Sought is the one among 11 crystals of four elements whose minimum direct gap equals 4.817 eV within 0.100 eV. Each candidate is calculated in turn with PBEsol0 using VASP 6.6.1. All calculations use structures relaxed beforehand with r2SCAN. For each candidate, the table gives the known mean atomic mass.

| candidate | structure | mean atomic mass (u) |
|---|---|---|
| ScAl4Ga3N8 | Cm | 29.6 |
| Ba2ZrPbO6 | Fm-3m | 66.9 |
| Cd4Pb2Se3S3 | P3m1 | 99.8 |
| YScIn4N6 | Cm | 56.4 |
| La2LuAlO6 | P-6m2 | 57.6 |
| Cs2SrV4O12 | P4/mmm | 39.4 |
| La2YAlO6 | P-6m2 | 49.0 |
| BaTi2PbO6 | Amm2 | 53.6 |
| HfTiPb2O6 | P4mm | 73.7 |
| Zn2Cd4Se3S3 | P3m1 | 76.1 |
| Sr3ZrHf2O9 | P4/mmm | 57.0 |

Among crystals of four elements, a higher mean atomic mass has mostly gone with a smaller minimum direct gap in earlier results, and the search uses this as a guide.

1. Starting with La2YAlO6, the calculation gives 5.882 eV.
2. The next candidate, La2LuAlO6, has a higher mean atomic mass (57.6 u), as the last result was too high. It gives 5.729 eV.
3. This is too high, so a crystal with a higher mean atomic mass comes next: HfTiPb2O6, whose mean atomic mass is 73.7 u. It gives 4.810 eV.

With this crystal found, the search is complete after three runs.